**Search among crystals that contain rubidium for a target formation energy**

Among 13 crystals that contain rubidium, one with a formation energy of −1.186 eV/atom within 0.060 eV/atom is sought. PBE+U calculations in VASP treat one candidate at a time.

Candidates listed with their known mean atomic mass:

| candidate | mean atomic mass (u) |
|---|---|
| Rb2VCu3F10 (C2/m) | 38 |
| Rb2Zn4Ni2O7 (P4_2/mnm) | 44 |
| Rb2CrI6O18 (P-1) | 47 |
| RbK7Co2O6 (C2/m) | 36 |
| RbCoHg3F9 (P-6c2) | 66 |
| RbMg3NiF9 (P-6c2) | 28 |
| RbFeAsO4 (Pna2_1) | 40 |
| RbTl2CoO3 (Pmmn) | 86 |
| RbNa2FeF5 (P4/mbm) | 31 |
| Rb2CoNi3F10 (P-1) | 37 |
| Rb2V2NiO7 (P2_12_12) | 37 |
| Rb2VAuF8 (Immm) | 48 |
| Rb4MnNi3F12 (R-3m) | 40 |

In earlier results for crystals that contain rubidium, those whose mean atomic mass is higher mostly have a higher formation energy. The selection follows this rule, restricted to crystals that contain rubidium.

The first candidate is Rb2CoNi3F10, with a formation energy of −2.475 eV/atom. This is too low, so a crystal with a higher mean atomic mass is next: RbCoHg3F9, with 66 u. It gives −1.987 eV/atom. Below target, so a higher mean atomic mass is needed. RbTl2CoO3, at 86 u, gives −1.145 eV/atom. With this result the crystal meets the target of −1.186 eV/atom, after three runs in all.